Finding the biaxial strain in the (001) plane that gives AuCl (I4_1/amd) the wanted density

We want to find the biaxial strain in the (001) plane at which AuCl (I4_1/amd) has a density of 7.346 g/cm³, give or take 0.020 g/cm³. To find it, we run r2SCAN in GPAW. The set of possible runs is limited to -1.5, 0, +1.5 and +3 %.

Starting at 0 %, the result is 7.489 g/cm³. The current value is too high. It is known that stretching a crystal usually lowers its density. Following that, the next setting is +3 %, with a result of 7.220 g/cm³. A straight line through the last two results hits the target at roughly +1.6 %. The nearest setting to that is +1.5 %, which gives 7.354 g/cm³. That meets the target of 7.346 g/cm³ within the tolerance. The search took three runs in total.